Crystals that contain gallium screened for a target band gap

Among 10 crystals that contain gallium, the task is to find one with a band gap of 2.9 eV, within 0.1 eV. The band gap is calculated with PBEsol in FLEUR, one candidate at a time. The structures used here come from an earlier relaxation with PBE. Each candidate's mean atomic mass is already available and is shown in the table below.

```
candidate             mean atomic mass (u)
GaInO3 (R-3)                          46.5
GaAlN2 (Cm)                           31.2
AlGa5P6 (P3m1)                        46.8
LaYGa2O6 (P4/mmm)                     46.3
TiTaGaO6 (P4_2nm)                     43.8
Ga2Pt (antifluorite)                 111.5
AlGa2BiAs2 (I-4m2)                    87.5
TaGa2 (P6/mmm)                       106.8
ScGa5N6 (Cm)                          39.8
GaSbAs2 (R3m)                         85.3
```

The selection is guided by a trend seen in earlier results for crystals that contain gallium: a higher mean atomic mass mostly comes with a smaller band gap.

The search begins with GaSbAs2. Its band gap is 0.0 eV. This is too low, so the next candidate has a lower mean atomic mass: GaAlN2, whose mean atomic mass is 31.2 u. It gives 2.8 eV. That value is close enough to 2.9 eV, so this crystal is the one sought, found after two runs.